# Finding the strain along [0001] under uniaxial stress that gives MgCo6P4 (P-6m2) a chosen volume per atom

The strain along [0001] under uniaxial stress is varied until the volume per atom of MgCo6P4 (P-6m2) comes to 11.047 Å³, within 0.006 Å³. The runs use PET-OMAD-S in UPET. The search is limited to the settings -1, 0, +1 and +2 %, since runs are possible there and nowhere else.

The first run, at 0 %, gives 11.007 Å³. The current result is too low, and stretching a crystal usually gives it more volume. The search therefore continues with +1 %, which gives 11.051 Å³.

This is within the tolerance. The search is complete. Interpolated between the runs, 11.047 Å³ itself lies at about +0.91 %.